### Which of the crystals of space group P2_1 has the wanted formation energy

Among 11 crystals of space group P2_1, we look for one with a formation energy of −3.051 eV/atom ± 0.100 eV/atom. Candidates are calculated one by one with PBE in VASP 6.6.1.

The mean atomic mass of each candidate is already known:

| candidate | mean atomic mass (u) |
|---|---|
| Ba2SnPbS4 | 91 |
| ZrSiO4 | 31 |
| ZnTl2I4 | 140 |
| GePb3C2 | 120 |
| Mn2AlSb | 65 |
| HfSiO4 | 45 |
| Si3Ge3Sn2 | 67 |
| HfGeO4 | 53 |
| FeWSn2 | 119 |
| GaRu2P | 76 |
| TiSiO4 | 23 |

Guide: among crystals of space group P2_1, earlier results link a higher mean atomic mass with a higher formation energy in most cases.

For FeWSn2, the first candidate, the formation energy is 0.388 eV/atom. The result is above the target. A lower mean atomic mass is needed, so ZrSiO4 (31 u) comes next and gives −3.027 eV/atom. With this result the target −3.051 eV/atom is met, and this crystal is the answer.